The question here is at which share of Ac replaced by La the longitudinal speed of sound of Ac (fcc) comes to 1.9 km/s, to within 0.1 km/s. Calculations with PET-OMat-S in UPET are used to find it. Calculations can be run only at the settings 0, 25, 50, 75 and 100 %.

At 25 %, the first calculation yields 2.1 km/s. The result exceeds the target, and we do not yet know which way to go. So we try 50 %, where the value is 2.2 km/s. That step moved us away from the target. The next run is therefore at 0 %, on the other side, and gives 1.9 km/s. With this, the target of 1.9 km/s is met within the tolerance, and we stop.